The aim is to find the biaxial strain in the (001) plane at which the density of NiCu4PdSn2 (Pmm2) reaches 9.825 g/cm³, within 0.010 g/cm³. This is determined from r2SCAN calculations in VASP. Results can be obtained for -3, -2, -1 and 0 %, and for no setting in between or beyond.

The search begins at -1 %, which gives 9.746 g/cm³. The last result is too low. Given that stretching a crystal usually lowers its density, the search moves to -3 %. This setting yields 9.877 g/cm³. From a straight line through the two latest points, the target lies at about -2.2 %. At -2 %, the nearest setting, the result is 9.823 g/cm³. This run is within the tolerance. No further settings are tried.